### The biaxial strain in the (0001) plane needed for a set band gap of BaHfSi3O9 (P-6c2)

For BaHfSi3O9 (P-6c2), find the biaxial strain in the (0001) plane that gives a band gap of 4.78 eV, within 0.02 eV. Method BLYP, program Quantum ESPRESSO 7.5. Geometries come from an earlier relaxation with r2SCAN. Settings other than -0.8, 0, +0.8 and +1.6 % cannot be run.

Run 1, at -0.8 %, gives 5.04 eV. Too high at the first run, which used the outermost setting. The next run therefore uses 0 % and gives 4.92 eV.

By a linear estimate the target lies at about +0.93 %. Next run at +0.8 %, the nearest setting: 4.79 eV. The target of 4.78 eV is met within tolerance, so the search stops here.

All runs above are tabulated here in order of execution.

<table>
<tr><th>strain (%)</th><th>band gap (eV)</th></tr>
<tr><td>-0.8</td><td>5.04</td></tr>
<tr><td>0</td><td>4.92</td></tr>
<tr><td>0.8</td><td>4.79</td></tr>
</table>